This search goes through 12 crystals that contain bismuth looking for a formation energy of -2.294 eV/atom, within 0.100 eV/atom. We run LDA in VASP on one candidate at a time. Earlier calculations already give the volume per atom of each candidate, listed below.

```
candidate              volume per atom (Å³)
CaLiBi (half-Heusler)                29.253
MgMn2BiSb (P3m1)                     19.330
Li2NbBiO6 (R-3)                      10.886
NaBiS2 (I4_1/amd)                    22.227
TaBiO4 (Cmcm)                        13.745
Bi4Se3S3 (P2/m)                      26.062
TiCo2Bi (Heusler)                    13.861
NaTi2BiO6 (P4mm)                     11.686
TaSn2BiO6 (Fm-3m)                    14.938
InBiSeO2 (I4mm)                      16.851
SrMn2BiSb (P3m1)                     25.217
Li2AgBi (Heusler)                    17.171
```

Earlier results for crystals that contain bismuth show that those with a larger volume per atom mostly have a higher formation energy. We use this to guide the choice.

The first candidate is Li2AgBi, and it gives -0.384 eV/atom. Too high. Going to a smaller volume per atom, we tried Li2NbBiO6 (10.886 Å³) and got -2.237 eV/atom. This is the one we were looking for, found after two runs.